Finding the biaxial strain in the (001) plane that gives Mg2SeS (P-4m2) a set mean nearest-neighbour distance

Goal: a mean nearest-neighbour distance of 2.5144 Å ± 0.0009 Å for Mg2SeS (P-4m2), by varying the biaxial strain in the (001) plane. Calculations: PBE, VASP. Runs are possible only at 0, +1.2, +2.4 and +3.6 %.

Start at 0 %, which gives 2.5075 Å.

The value is too low. Since stretching a crystal usually moves its atoms apart, the next setting is +1.2 %, which gives 2.5138 Å. This matches 2.5144 Å within the tolerance. The search ends after two runs.